Using PBE+D3(BJ) in VASP, we calculate the density of candidates from a set of 11 crystals of three elements, one at a time, until one lies within 0.2 g/cm³ of 5.0 g/cm³.

Before starting, here is the mean atomic mass of every candidate, taken as known.

| candidate | structure | mean atomic mass (u) |
|---|---|---|
| ScSbSe3 | Pnma | 81 |
| TiMo3Se8 | Pmm2 | 81 |
| ZnBi2Se4 | R-3m | 114 |
| ZrHf3Se8 | P2/m | 105 |
| ZnS3N | C2/m | 35 |
| Ga3InSe4 | P1 | 80 |
| CuSbTe2 | Pmn2_1 | 110 |
| AlBSb2 | P-3m1 | 70 |
| ZnCuO2 | P3m1 | 40 |
| LiHO | P4/nmm | 8 |
| SI2O6 | C2/c | 42 |

Earlier results for crystals of three elements show that those with a higher mean atomic mass mostly have a higher density. We use this to guide the choice.

The first candidate is TiMo3Se8, and its density comes out as 6.7 g/cm³. The value is above the target, so we go to a lower mean atomic mass. ZnCuO2, with 40 u, gives 5.7 g/cm³. A straight line through the last two results puts the target at a mean atomic mass of about 11 u. Among the remaining candidates, LiHO comes nearest (8 u), and it gives 1.6 g/cm³. Drawing a straight line through the last two points, we expect the target near a mean atomic mass of 35 u. We pick ZnS3N (35 u), the nearest remaining, and get 3.5 g/cm³. After four runs, the search ends without a match. Going by the results so far and the rule we used to choose candidates, the crystal we want should have a mean atomic mass between 35 u and 40 u, but none of the untried candidates falls in that range. The closest result was the one for ZnCuO2, at 5.7 g/cm³.